Question: for which biaxial strain in the (001) plane is the volume per atom of TiMoC (I-4m2) equal to 12.91 Å³, within 0.01 Å³? I settle it with calculations at the PBE level in VASP. The settings available to me are -1, -0.5, 0, +0.5 and +1 %, and nothing in between.

I start at 0 %, which gives 13.01 Å³. -0.5 % is the next setting I try, because the value is too high and stretching a crystal usually gives it more volume. It yields 12.94 Å³. The direction was right, the step too small, so I try -1 % further on, which gives 12.87 Å³. The target of 12.91 Å³ lies between the results for -1 % and -0.5 %, which are neighbouring settings, but neither result is within the tolerance. The closest is -0.5 %, with 12.94 Å³. A straight line between the two results reaches the target at about -0.71 %.